For Li3Ag2F5 (I4/mmm), we look for the pressure that gives a mean nearest-neighbour distance of 1.982 Å within 0.002 Å. The mean nearest-neighbour distance is calculated with LDA, using SIESTA 5.4.2. Only the following settings can be used in a run: 0, 1.5, 3, 4.5 and 6 GPa.

The first run, at 0 GPa, gives 1.993 Å. At this point the result is too high. It is known that pressure usually brings the atoms closer together. Applying this, the next setting is 1.5 GPa, and the run gives 1.983 Å. The result meets the target of 1.982 Å within the tolerance. The search stops here.